The task in this entry is to find the pressure at which the minimum direct gap of Ba2Hf2SO5 (Pmmm) comes to 2.30 eV, with a tolerance of 0.01 eV. I use PBE in GPAW. Calculations can be done at 0, 3, 6, 9 and 12 GPa and at no other settings.

The run at 0 GPa comes first and gives 2.39 eV.

I began at an extreme setting, and the value came out too high. That leaves the settings on a single side, and of these I take 6 GPa next. The result is 2.30 eV. This is within the tolerance, so I stop here.